At what share of Cd replaced by Zn does Cd4TeSeS2 (Pm) have a lattice parameter c of 6.9095 Å, within 0.0300 Å? PET-MAD-S 1.6 runs in UPET are used to find out. The available settings are 0, 37.5, 50, 75 and 100 %, and nothing in between can be run.

A first calculation at 0 % returns 7.4835 Å. Already at an end of the range, the first run gave a value that is too high. That leaves settings on one side only. Next is 37.5 %, which gives 7.3078 Å. The last step went the right way but not far enough. Next comes 50 %, further on. It gives 7.2196 Å. The last two results, joined by a straight line, point to about 94 %. At 100 %, the closest setting, the value is 6.9004 Å. That is within the tolerance of the target, so the search ends.